**Which biaxial strain in the (0001) plane gives BaTiO3 (R3m) the density we want?**

For BaTiO3 (R3m), the aim is a density of 5.605 g/cm³, within 0.020 g/cm³. The question is what biaxial strain in the (0001) plane gets there, and PBE calculations in VASP answer it. The search is confined to -2.4, -1.2, 0, +1.2 and +2.4 %, as these are the only settings at which runs can be made.

The search opens at +1.2 %, with a result of 5.675 g/cm³.

It is well established that stretching a crystal usually lowers its density. Given that the current value is too high, +2.4 % is the natural next choice, and it yields 5.555 g/cm³.

Here the search comes up empty. Results for the neighbouring settings +1.2 % and +2.4 % enclose the target of 5.605 g/cm³, but both miss the tolerance. Closest is +2.4 %, at 5.555 g/cm³, and a straight line between the two results meets the target near +1.9 %.